Selection from sheets that contain selenium by interlayer binding energy

The search covers 12 sheets that contain selenium, with the aim of finding an interlayer binding energy of 0.2221 J/m² (tolerance 0.0100 J/m²). Candidates were calculated one after another with PBE+D3(BJ) in VASP 6.6.1. The layer spacing of each candidate, taken from earlier calculations, is listed below.

```
candidate                           form  layer spacing (Å)
MoSe2      turned 180°, Se over a hollow              6.443
InAuSe2             parallel, Au over Se              6.834
TiTeSe              parallel, Se over Ti              6.497
Ga2SeS               parallel, S over Ga              7.808
ZrSeS               parallel, Se over Zr              6.066
GaSe             turned 180°, Se over Ga              7.992
Bi2Se3              parallel, Se over Se             10.552
PtSe2               parallel, Se over Se              6.177
TiSeS             turned 180°, S over Se              6.325
WTeSe             turned 180°, Te over W              6.643
SnSe2            turned 180°, Se over Se              6.942
Sb2TeSe2            parallel, Se over Te             10.588
```

Within sheets that contain selenium, earlier results link a larger layer spacing to a lower interlayer binding energy in most cases. The candidates were chosen on this basis. Starting with InAuSe2, the interlayer binding energy comes out as 0.3543 J/m². The value lies above the target. GaSe, whose layer spacing is larger at 7.992 Å, was calculated next and gives 0.2910 J/m². Since the value exceeds the target, Bi2Se3 was taken next because of its larger layer spacing of 10.552 Å. The result is 0.2207 J/m². This crystal is the one sought, and the search ends after three runs.